Which of these 14 crystals that contain lithium has an elastic constant C11 of 103.0 GPa, within 8.0 GPa? We calculate the elastic constant C11 one candidate at a time with CHGNet 0.3.0 in the chgnet package. Earlier calculations already give the mean nearest-neighbour distance of each candidate, listed below.

| candidate | mean nearest-neighbour distance (Å) |
|---|---|
| LiNbO3 (R-3) | 1.96 |
| Li4Co3RuO8 (R-3m) | 2.01 |
| Li2NbSbO6 (R-3) | 2.00 |
| Li2SnO2 (P-3m1) | 2.10 |
| LiGa2Ru (Heusler) | 2.65 |
| Li2TaSbO6 (R-3) | 2.00 |
| LiIn (CsCl type) | 2.94 |
| LiGa (Fd-3m) | 2.72 |
| LiZnAs (half-Heusler) | 2.59 |
| LiCd (Fd-3m) | 2.92 |
| Li2TaNbO6 (R-3) | 2.01 |
| LiInTe2 (I-42d) | 2.78 |
| LiCrS2 (P-3m1) | 2.47 |
| LiGa2Pd (Heusler) | 2.69 |

Among crystals that contain lithium, a larger mean nearest-neighbour distance has mostly gone with a lower elastic constant C11 in earlier results, so that is our guide here.

Our first calculation, for LiCd, gives 28.3 GPa.

The result is below the target, so the next pick has a smaller mean nearest-neighbour distance. That is LiZnAs, with 2.59 Å, and it gives 62.3 GPa.

The straight line through the last two results reaches the target at a mean nearest-neighbour distance of about 2.19 Å, so Li2SnO2, with 2.10 Å, is next. It comes out at 118.4 GPa.

The result is above the target, so the next pick has a larger mean nearest-neighbour distance. That is LiCrS2, with 2.47 Å, and it gives 107.9 GPa.

With that, we have found the crystal we wanted, and no further candidates need checking.